We look for the strain along [001] under uniaxial stress that brings the uniaxial stress of TiN (rock salt) to −4.6 GPa, allowing a deviation of 0.9 GPa. Each run uses PET-OMat-S in UPET. Only the settings -2, -1, +1 and +2 % are available for the runs, so the answer has to be one of these.

A first run is made at +2 %, and it gives 8.0 GPa. It is known that more stretching needs more tensile stress. Since the value so far is too high, this points the search toward −1 %, and that setting gives −4.9 GPa.

This meets the target: at −1 % we obtain −4.9 GPa, after two runs in total. If we interpolate between the runs, exactly −4.6 GPa corresponds to about −0.93 %.